## Finding among crystals that contain sulfur a crystal with a target density

The target was a density of 6.5 g/cm³, with a tolerance of 0.1 g/cm³, and the candidates were 16 crystals that contain sulfur. Each run used MACE-MPA-0 in MACE 0.3.16 and covered a single candidate. Before any runs were made, the mean atomic mass of every candidate was available, and the table listed it.

```
candidate,mean atomic mass (u)
Zn2Hg2SeS3 (P3m1),88.39
Sn8Pb2Te8SeS (Cmmm),124.80
MnZnSeS (P3m1),57.84
Li3PS4 (I-42m),22.50
AlBiS3 (R3c),66.43
V4GaS8 (F-43m),40.77
ZrTiS4 (Pmmn),44.56
Zr2HfS6 (P-3m1),61.48
Sr2TaAlS6 (C2/m),57.55
Zn4Cd2Te2SeS3 (Cm),76.39
Ca2Pb2BiSbS (I4mm),122.48
Cr2CuS4 (P2/m),42.25
BPS2O2 (C2),22.98
MgZn2TeS2 (Imm2),57.80
Y2GaInS6 (P-6m2),55.47
ZrTiS4 (P-4m2),44.56
```

Among crystals that contain sulfur, earlier results showed that the density was mostly higher where the mean atomic mass was higher. The search followed this trend. The search started with Li3PS4. Its density was 1.9 g/cm³. The last value fell short of the target, so Sn8Pb2Te8SeS, with its higher mean atomic mass of 124.80 u, was calculated next, giving 6.5 g/cm³. The search was finished after two runs: the value for Sn8Pb2Te8SeS came to 6.5 g/cm³.